Question: at which share of Ga replaced by Sc does the mean nearest-neighbour distance of GaCuO2 (R-3m) reach 1.8876 Å, within 0.0004 Å? We answer this with PBEsol calculations in VASP 6.6.1. The list of possible settings is fixed: 0, 33.3, 66.7 and 100 %. Runs at other settings are not possible.

The search begins at 33.3 %, with a result of 1.8848 Å.
The value is below the target. To find the direction, a second run is made at 66.7 %. The result is 1.8873 Å.
This matches 1.8876 Å within the tolerance. No further runs are needed.